## Finding the thickness of a film with (100) faces at which Ag3AsS4 (Pmn2_1) reaches a chosen electron affinity

Calculations with HISS in the unnamed plane-wave code are used to find out which thickness of a film with (100) faces brings the electron affinity of Ag3AsS4 (Pmn2_1) to 3.68 eV, to within 0.04 eV. Before these calculations, the crystal structures were relaxed with HSE06, which is another method. Calculations can only be carried out at the following settings: 3.9, 7.7, 11.6 and 15.5 Å.

A first run is made at 11.6 Å, and it gives 3.94 eV. This is too high, and one run alone does not show which way to go, so a second run is made at 15.5 Å. It gives 4.07 eV. The result is further from the target than before. The next run is therefore at 7.7 Å, on the other side, and gives 3.67 eV. Since this lies within the tolerance, no further runs are needed.

Below, the runs are shown together in one table, in the same order as they were carried out.

| thickness (Å) | electron affinity (eV) |
|---|---|
| 11.6 | 3.94 |
| 15.5 | 4.07 |
| 7.7 | 3.67 |